Setting the Fermi velocity of TaNbC2 (P-6m2) through the choice of pressure

We seek the pressure at which the Fermi velocity of TaNbC2 (P-6m2) reaches 6.010 ×10⁵ m/s within 0.020 ×10⁵ m/s, using calculations with PBE in GPAW 26.7.0. Calculations are available only at 0, 5, 10 and 20 GPa.

The calculation at 0 GPa comes first and gives 5.915 ×10⁵ m/s.

The first run, at the limit of the available settings, gave too low a value. Only the settings on one side are left, and 5 GPa is tried next: 6.004 ×10⁵ m/s.

This lies within tolerance, so the search stops after two runs.